## Screening crystals with the rock-salt structure by minimum direct gap

We search 14 crystals with the rock-salt structure for a minimum direct gap of 3.9 eV, within 0.2 eV. Each candidate is calculated in turn with LDA in FLEUR MaX-R8.1. Structures were taken from an earlier relaxation with r2SCAN.

For each candidate, the mean atomic mass is known in advance. The values are:

```
candidate  mean atomic mass (u)
NaF                        21.0
PbTe                      167.4
CsI                       129.9
RbCl                       60.5
CsCl                       84.2
MgSe                       51.6
CsF                        76.0
MgO                        20.2
PbS                       119.6
PbSe                      143.1
CsBr                      106.4
AgBr                       93.9
SrO                        51.8
ZnO                        40.7
```

For crystals with the rock-salt structure, a higher mean atomic mass mostly goes with a smaller minimum direct gap. The choice of candidate follows this.

RbCl is calculated first. The minimum direct gap is 4.5 eV.

This is too high. A crystal with a higher mean atomic mass is next: CsF, with 76.0 u. It gives 5.4 eV.

CsF did not follow the expected trend. Its result moved away from the target, so the mean atomic mass does not explain everything. The search continues. To bring the value down, a crystal with a higher mean atomic mass is chosen. This is CsBr (106.4 u), which gives 3.9 eV.

This crystal matches the target. No further candidates are needed.